**Finding the biaxial strain in the (100) plane that gives BaTiO3 (Amm2) a chosen density**

The aim is to find the biaxial strain in the (100) plane that brings the density of BaTiO3 (Amm2) to 5.50 g/cm³, to within 0.02 g/cm³. Each run is a calculation with revPBE in SIESTA. Calculations are available only at -2.4, -1.2, 0, +1.2 and +2.4 %.

A first run at -2.4 % yields 5.77 g/cm³. So far the value is too high. It is known that stretching a crystal usually lowers its density, and this points to 0 % as the next setting. The calculation there gives 5.58 g/cm³. Drawing a straight line through the last two results puts the target near +1.0 %. The run is made at +1.2 %, the nearest available setting, and gives 5.49 g/cm³. The result is within the tolerance, and with that the search is complete after three runs.